We determine the biaxial strain in the (100) plane for which the density of Al3CoCu3 (Imm2) comes to 6.29 g/cm³, within 0.01 g/cm³, by a sequence of calculations with PBEsol in Quantum ESPRESSO 7.5. At settings other than 0, +0.75, +1.5 and +2.25 %, no runs could be done.

The calculation at 0 % serves as a starting point and gives 6.34 g/cm³.

The current result is too high, and stretching a crystal usually lowers its density. This fixes the side on which the next setting is chosen. At +1.5 % the calculation gives 6.25 g/cm³.

A straight line through the last two runs reaches the target at about +0.83 %. The nearest available setting is +0.75 %, which gives 6.30 g/cm³.

This result is close enough to the target of 6.29 g/cm³, so the search stops here, after three runs in total.